# Search over pressure for a target lattice parameter a in Y3CF5 (P-62m)

For Y3CF5 (P-62m), the pressure was sought at which the lattice parameter a equalled 6.3961 Å to within 0.0070 Å. All runs used r2SCAN in VASP 6.6.1. Runs were restricted to 0, 2, 4 and 6 GPa.

The first run, at 2 GPa, gave 6.4865 Å.

It was known that pressure usually shortens the lattice parameters. As the current value was too high, the search moved to 6 GPa, which gave 6.3937 Å.

The tolerance was met, and the search ended here.